Tuning the density of Si5SnC6 (Cm) through the biaxial strain in the (001) plane

The question was what biaxial strain in the (001) plane brings the density of Si5SnC6 (Cm) to 4.202 g/cm³, give or take 0.010 g/cm³. I searched for the answer with MACE-MPA-0 in MACE. Of all the settings, only -3.6, -2.4, -1.2 and 0 % are open to me for runs.

I began with 0 %, which gave 3.997 g/cm³. The last result was too low, and since stretching a crystal usually lowers its density, -1.2 % was the sensible next setting. That run gave 4.064 g/cm³.

From a linear estimate based on the last two results, the target should lie near -3.7 %. I ran the closest available setting, -3.6 %, and got 4.205 g/cm³. This is close enough to 4.202 g/cm³, and the search ended with that run.